Finding the pressure that gives Nb3Sb (Pm-3n) a chosen density

For Nb3Sb (Pm-3n), the question is which pressure brings the density to 9.671 g/cm³ within 0.020 g/cm³. Calculations with PBEsol in the unnamed code were used to find out. In practice, runs were possible at the following settings and no others: 0, 3, 6 and 9 GPa.

Starting at 0 GPa gives a value of 9.261 g/cm³. It is known that pressure raises the density. As the result up to this point was too low, this pointed towards 3 GPa, which gave 9.406 g/cm³. A linear estimate based on the last two runs gives about 8.5 GPa. The nearest available setting is 9 GPa, and there the result is 9.676 g/cm³. This is within the tolerance, so the search ended here.